One by one, 11 crystals of space group P3m1 are calculated with PBE in VASP, with the goal of finding a mean nearest-neighbour distance of 2.5665 Å within 0.0300 Å.

The following table gives the mean atomic mass, already available for all candidates.

| candidate | mean atomic mass (u) |
|---|---|
| Ti3Al2W3C4 | 66 |
| HfHgSbN | 129 |
| Zn3CdO4 | 47 |
| AlMoN2 | 38 |
| AlIn2AsP2 | 66 |
| TiMoC2 | 42 |
| Rb5Hg3 | 129 |
| In2Au2Bi | 167 |
| Cd2HgS3 | 87 |
| MgZn5Se3S3 | 57 |
| Mg2HgTe2S | 89 |

Earlier results for crystals of space group P3m1 show that those with a higher mean atomic mass mostly have a larger mean nearest-neighbour distance. This trend guides the choice among the candidates. A first calculation on Ti3Al2W3C4 yields 2.2335 Å. Since the value is too low, we move to a crystal with a higher mean atomic mass, namely Mg2HgTe2S at 89 u. Its result is 2.6596 Å. The last two results, joined by a straight line, point to a mean atomic mass of about 84 u. We take Cd2HgS3, whose mean atomic mass of 87 u is closest, and obtain 2.5759 Å. This crystal is therefore the one being looked for, and the search stops.